Which of 12 point defects in crystals that contain selenium has a substitution energy of 2.0 eV, within 0.1 eV? The substitution energy is calculated for one candidate at a time, with r2SCAN in VASP.

Values of the distance to the site's neighbours from earlier calculations are available for all candidates and are listed below.

```
candidate   crystal structure                      defect  mean distance to neighbours (Å)
ThSeO                  P4/nmm  Te-doped, cell of 24 atoms                             3.33
Zn3SeS2                  P3m1  Bi-doped, cell of 24 atoms                             2.61
Cd3TeSe2                P-3m1  Br-doped, cell of 24 atoms                             3.05
ZnCd3Se2S2               P3m1  Ga-doped, cell of 32 atoms                             2.56
Ge2SnTe2Se               P3m1  Ga-doped, cell of 24 atoms                             2.89
Cu2ZnSnSe4              I-42m  Ir-doped, cell of 32 atoms                             2.40
InAgSe2                  R-3m  Cd-doped, cell of 28 atoms                             2.84
AlCdAsSe                  R3m  Hg-doped, cell of 28 atoms                             2.67
NaMo3Se3               P6_3/m  Li-doped, cell of 28 atoms                             3.42
Mg4Te3Se                P-4m2   P-doped, cell of 32 atoms                             2.58
Sn4Se3S5                  R3m  Bi-doped, cell of 24 atoms                             2.80
Cd2HgSe3                I-4m2  As-doped, cell of 30 atoms                             2.59
```

For point defects in crystals that contain selenium, earlier results indicate that a larger distance to the site's neighbours mostly goes with a lower substitution energy, and the choice of candidates is guided by this. For Te-doped ThSeO, taken first, the result is 1.3 eV. Since the value lies below the target, Br-doped Cd3TeSe2 follows, with its smaller distance to the site's neighbours of 3.05 Å. It yields −1.5 eV. For Br-doped Cd3TeSe2, the value moved away from the target, contrary to the rule of thumb. Evidently the distance to the site's neighbours does not decide the outcome alone, and the search goes on. Since the value lies below the target, Ir-doped Cu2ZnSnSe4 follows, with its smaller distance to the site's neighbours of 2.40 Å. It yields 2.0 eV. Since this is within the tolerance, this crystal is the one that was looked for.